Among 12 crystals with the zinc-blende structure, we look for one with a refractive index within 0.05 of 2.75. Calculations with PBEsol in Quantum ESPRESSO 7.5 are run for one candidate at a time.

From earlier calculations we know the minimum direct gap of each candidate. These values are collected below.

```
candidate  minimum direct gap (eV)
BeSe                          4.29
ScN                           2.36
GaP                           1.80
GeC                           3.42
BaS                           3.33
BP                            3.38
BeTe                          3.59
LiI                           4.32
AlAs                          1.90
RbBr                          4.27
BN                            8.86
AlP                           3.13
```

Earlier results for crystals with the zinc-blende structure show that those with a larger minimum direct gap mostly have a lower refractive index. This guides the choice.

First, AlP is calculated. The result is 2.89. This is too high, so the next candidate should have a larger minimum direct gap: BeTe, with 3.59 eV. It gives 2.76. This meets the target: BeTe gives 2.76, close enough to 2.75.